### Search among crystals of space group P-42m for a target volume per atom

I looked among 16 crystals of space group P-42m for a volume per atom of 28.67 Å³, within 0.70 Å³. The volume per atom was calculated for one candidate after another, with PBEsol in Quantum ESPRESSO.

The mean atomic mass of each candidate is already known and is listed below.

| candidate | mean atomic mass (u) |
|---|---|
| AlGa2AsN4 | 37.2 |
| Y2ScAlN4 | 38.2 |
| Al4Sb2AsP | 57.2 |
| Tl5CuSe8 | 122.7 |
| Mg3Sb2As2P2 | 58.7 |
| Li2NbAgS4 | 42.9 |
| AlGa2BN4 | 29.2 |
| Zr3HfO8 | 48.3 |
| Zn4TeSe2S | 72.4 |
| ScGa2InN4 | 44.4 |
| AlGa6InN8 | 42.0 |
| ZrHf2TiO8 | 52.0 |
| YGa2InN4 | 49.9 |
| Mg4Te2SeS | 57.9 |
| Li2AuAsS4 | 51.8 |
| AlGa2InP4 | 50.6 |

I relied on a trend seen in earlier results for crystals of space group P-42m: where the mean atomic mass is higher, the volume per atom is mostly larger as well. I started with Li2NbAgS4, which gives 26.64 Å³. The result lies below the target, so the next candidate was Zr3HfO8, with a higher mean atomic mass of 48.3 u. Its result is 11.04 Å³. The rule of thumb failed for Zr3HfO8, whose result moved away from the target. The mean atomic mass is not the only factor, so I went on with the search. Since the result is too low, the next candidate has a higher mean atomic mass. I chose Tl5CuSe8 (122.7 u), which gives 28.29 Å³. I therefore take this crystal as the answer to the search, after three runs in total.